**Choosing the biaxial strain in the (100) plane to tune the volume per atom of BaTi2O5 (C2)**

We searched for the biaxial strain in the (100) plane that brings the volume per atom of BaTi2O5 (C2) to 12.681 Å³ within 0.030 Å³, using PET-OMat-S+D3(BJ) in UPET 0.3.1. We can run at -3.6, -2.4, -1.2 and 0 % and at no other setting.

The first run, at 0 %, gives 12.857 Å³.

So far the result is too high, and stretching a crystal usually gives it more volume. The search therefore moves to -2.4 %, with 12.466 Å³.

A linear estimate from the last two runs puts the target at about -1.1 %, so we run the closest setting, -1.2 %, and get 12.661 Å³.

That matches 12.681 Å³ within tolerance, so the search stops here, after three runs.